**Finding the thickness of a film with (10-10) faces that gives Ru (hcp) a chosen density of states near the Fermi level**

The thickness of a film with (10-10) faces is varied until the density of states near the Fermi level of Ru (hcp) comes to 1.42 states/eV per atom, within 0.01 states/eV per atom. The runs use LDA in Quantum ESPRESSO. The available settings are 4.6, 7, 9.3 and 11.6 Å, and no others can be run.

Starting at 11.6 Å, the calculation gives 1.12 states/eV per atom. The result of the first run, taken at an end of the available settings, is too low. This leaves the settings on one side only. With 9.3 Å, the calculation gives 1.26 states/eV per atom.

The direction was right, but the step was too short. Going further to 4.6 Å gives 1.42 states/eV per atom. This is within the tolerance, and the search ends after three runs.